# Matching a wanted mean nearest-neighbour distance among crystals of four elements

Using r2SCAN in the unnamed code, we calculate the mean nearest-neighbour distance of 10 crystals of four elements one by one until one reaches 2.7847 Å within 0.0300 Å. The mean atomic mass is available for all candidates:

| candidate | structure | mean atomic mass (u) |
|---|---|---|
| ZnCdHgTe3 | P3m1 | 127 |
| In4CdAs4O | R3m | 89 |
| Sr2ZrPbO6 | P4/mmm | 57 |
| GaIn2AsP2 | Imm2 | 73 |
| Hg2Pb2TeSe3 | Fmm2 | 148 |
| Ti2CoNiSi2 | P2_1/m | 45 |
| Li2TaNbO6 | P4/mmm | 38 |
| HfZn4SiO8 | I-4 | 43 |
| ZrTiPb2O6 | Amm2 | 65 |
| BaBiAsO6 | P312 | 57 |

Among crystals of four elements, a higher mean atomic mass has mostly gone with a larger mean nearest-neighbour distance in earlier results, and the choice follows this. The first calculation, for Li2TaNbO6, gives 2.1238 Å. Below target. The next candidate, ZnCdHgTe3, has a higher mean atomic mass of 127 u and gives 2.7426 Å. The value falls short, so we choose a higher mean atomic mass. Hg2Pb2TeSe3, with 148 u, gives 2.7777 Å. That matches the target of 2.7847 Å, so this crystal is the one sought. The search ends after three runs.